### Screening crystals that contain indium for a set value of effective hole mass

This report tracks a search among 9 crystals that contain indium for an effective hole mass of 0.31 mₑ within 0.04 mₑ, using PBE in VASP, one candidate per run.

For each candidate, the band gap from earlier calculations is listed below.

```
candidate    structure  band gap (eV)
In5PS4Cl2         Amm2          0.986
AlGaIn2P4          R3m          0.818
Sc2AlInN4         Pmmm          0.862
Al4GaIn2P7        Imm2          1.380
Mg2Al3InS8        R-3m          1.806
Al5InSb5As          Cm          0.504
Al3InSb2As2       Cmm2          0.431
ScAlInBiO6          R3          3.054
Al3InAs2P2        Pmm2          1.188
```

Earlier results show that for crystals that contain indium the band gap and the effective hole mass mostly rise together: a larger band gap, a larger effective hole mass. The choice follows this rule.

1. We start with Al3InSb2As2. Its effective hole mass comes out as 0.14 mₑ.
2. Below target. The next candidate, Al5InSb5As, has a larger band gap of 0.504 eV and gives 0.13 mₑ.
3. Al5InSb5As goes against the expected trend and lands further from the target, so more than band gap matters here. The search continues. Since the value is too low, we pick Sc2AlInN4, whose band gap is larger at 0.862 eV. The result is 0.33 mₑ.

That matches the target of 0.31 mₑ, so this crystal is the one sought. The search ends after three runs.